## Tuning the volume per atom of ZrCo2SnH6 (Amm2) by biaxial strain in the (010) plane

The question is at which biaxial strain in the (010) plane the volume per atom of ZrCo2SnH6 (Amm2) reaches 8.732 Å³, within 0.007 Å³. I answer it with PET-OMat-S calculations in UPET. I can run the calculations only at the following settings: 0, +0.5, +1 and +1.5 %.

Run 1 is at +1.5 %. It gives 8.881 Å³. The last run left the value too high. Given that stretching a crystal usually gives it more volume, the next setting should be +0.5 %. With it I get 8.773 Å³. I estimate the target at about +0.12 % with a straight line through the previous two runs. Running at 0 %, the nearest setting, I obtain 8.733 Å³. This is close enough to 8.732 Å³, so no further run is needed.